At which pressure does the density of InBN2 (R3m) reach 6.026 g/cm³, within 0.010 g/cm³? Calculations with r2SCAN in VASP answer this. We can compute the crystal only at 0, 2, 4 and 8 GPa.

The search opens at 8 GPa with a result of 6.286 g/cm³. So far the result is too high, and physics points the way: pressure raises the density. The search therefore tries 4 GPa and obtains 6.158 g/cm³. Drawing a straight line through the two latest points puts the target near -0.1 GPa. At 0 GPa, the nearest setting we can use, the value is 6.022 g/cm³. That is within the tolerance, so the search stops here.